Here is how I found the share of Se replaced by Te at which Bi2Sb2Se3S3 (Cm) has a volume per atom of 28.298 Å³, to within 0.100 Å³. All runs were done with PBE+D3(BJ) in VASP 6.6.1. The settings open to us are 0, 33.3, 50, 83.3 and 100 %, and no other values can be run.

My starting point was 83.3 %, and the result there was 27.949 Å³. Since the result was too low and one point alone gives no direction, I added a run at 50 %, which came out at 27.224 Å³. On a straight line through the previous two points the target falls at about 99 %. Taking the nearest setting, 100 %, gave 28.274 Å³. Since this lies within the tolerance, the search was complete after three runs.